Controlling the mean nearest-neighbour distance of WMo3Se2S6 (Cm) through the pressure

The question is at which pressure the mean nearest-neighbour distance of WMo3Se2S6 (Cm) reaches 2.4001 Å, within 0.0010 Å. Calculations with PET-OMat-S+D3(BJ) in UPET provide the answer. Only the settings 0, 1.5, 3 and 6 GPa can be examined, as the runs are restricted to these values.

The search begins at 0 GPa, where the value is 2.4198 Å.

Because pressure usually brings the atoms closer together, a result that is too high points to the side of the range where 3 GPa lies, and the run at that setting gave 2.4092 Å.

A linear estimate based on the two most recent runs places the target near 5.6 GPa, so the next calculation is made at 6 GPa, the closest available setting. It yields 2.3997 Å.

That result falls within the tolerance, which brought the search to an end.